Question: which of 11 crystals of four elements reaches a band gap of 1.7 eV, within 0.1 eV? I compute candidates one by one using LAK in VASP. Earlier calculations supply the following formation energies for the candidates.

```
candidate     structure  formation energy (eV/atom)
HfTiSn2O6          Amm2                       -2.67
ZrGe2SnO6        P4/mmm                       -1.72
K3NaSe2O8         P-3m1                       -1.62
Bi4TeSO4           Cmmm                       -1.01
Li2WSnO6             R3                       -2.30
Cs2Cd2Br3Cl3       R-3m                       -1.78
CuCSN            P6_3mc                       -0.01
TaNbP2O10          P4mm                       -2.87
TaW2CN2            P3m1                       -0.41
SrPt2PbO6         P-6m2                       -1.29
ZrHfCN              R3m                       -1.50
```

Earlier results for crystals of four elements show that those with a higher formation energy mostly have a smaller band gap. I use this to guide the choice. Starting with HfTiSn2O6, I obtain 2.2 eV. Above the target, so the next candidate should have a higher formation energy. Li2WSnO6, at -2.30 eV/atom, gives 3.3 eV. Against the rule of thumb, Li2WSnO6 moved the value away from the target. The formation energy does not decide everything. To bring the value down, ZrHfCN is chosen (formation energy -1.50 eV/atom, higher). Result: 0.0 eV. A straight line through the last two results puts the target at a formation energy of about -1.91 eV/atom. Of those left, Cs2Cd2Br3Cl3 comes nearest (-1.78 eV/atom), and it gives 2.0 eV. From a straight line through the two latest results, the target lies near a formation energy of -1.74 eV/atom. ZrGe2SnO6, with -1.72 eV/atom, is closest and gives 1.7 eV. It matches the target of 1.7 eV, and I stop after five runs.